We seek the pressure that brings the minimum direct gap of MgSe (rock salt) to 4.37 eV, within 0.10 eV, using PBEsol calculations in the unnamed code. The admissible settings are -2, -1, 0, 1.8, 4.2, 9, 18, 30 and 45 GPa, and no others.

The first run is at 0 GPa and gives 2.50 eV. The value is too low. One run does not give the direction, so a second run follows at 18 GPa: 3.94 eV.

The last step went the right way but not far enough, so 30 GPa, further on, is next. It gives 4.66 eV. No setting meets the target. The neighbouring settings 18 GPa and 30 GPa give results on either side of 4.37 eV, but neither lies within the tolerance. The closer is 30 GPa, with 4.66 eV. Linear interpolation between the two results reaches the target at about 25.2 GPa.